Calculations with SevenNet-0 in SevenNet serve to locate the pressure at which ZrHfC2O8 (I-4m2) reaches a lattice parameter a of 6.4811 Å, within 0.0040 Å. Runs are possible at 0, 1.5, 3 and 6 GPa only, so the answer has to be one of these settings.

At 0 GPa, the first run yields 6.5260 Å. The value so far is too high. Since pressure usually shortens the lattice parameters, the next setting is 1.5 GPa, which gives 6.5021 Å. Linear estimation from the last two runs gives about 2.8 GPa. At 3 GPa, the closest setting available, the result is 6.4794 Å. That result lies close enough to 6.4811 Å, so no further run is needed.